Among 13 crystals that contain ruthenium, the workflow seeks one with a maximum atomic spin moment within 0.04 μB of 0.37 μB, calculating the maximum atomic spin moment with optB88-vdW in VASP 6.6.1 for one candidate at a time. Crystal structures come from a prior relaxation with PBEsol.

Earlier calculations give the density of states near the Fermi level of each candidate:

| candidate | structure | DOS within 0.2 eV of the Fermi level (states/eV per atom) |
|---|---|---|
| AlRuN2 | P-4m2 | 0.69 |
| CaRuO3 | cubic perovskite | 0.50 |
| Sr2ZrRuO6 | I4/m | 0.27 |
| Sr2RuSnO6 | I4/m | 0.50 |
| SrRuO3 | cubic perovskite | 0.55 |
| Ta2VRu3Si3 | Amm2 | 0.76 |
| Co3RuSi4 | R3 | 0.60 |
| BaRuO3 | cubic perovskite | 0.66 |
| Sr2HfRuO6 | I4/m | 0.28 |
| Co3Pd2RuSi3 | Amm2 | 0.87 |
| RuPbO3 | cubic perovskite | 0.62 |
| Hf2VRu3Si3 | Amm2 | 0.63 |
| Zr2VRu3Si3 | Amm2 | 0.64 |

Among crystals that contain ruthenium, earlier results show that a higher density of states near the Fermi level mostly goes with a smaller maximum atomic spin moment. This guides the choice of candidates. First, Zr2VRu3Si3 is calculated. Its maximum atomic spin moment is 0.74 μB. The result lies above the target, so the search moves to a higher density of states near the Fermi level. Ta2VRu3Si3, at 0.76 states/eV per atom, gives 0.33 μB. With this crystal the target 0.37 μB is met, and the search ends after two runs.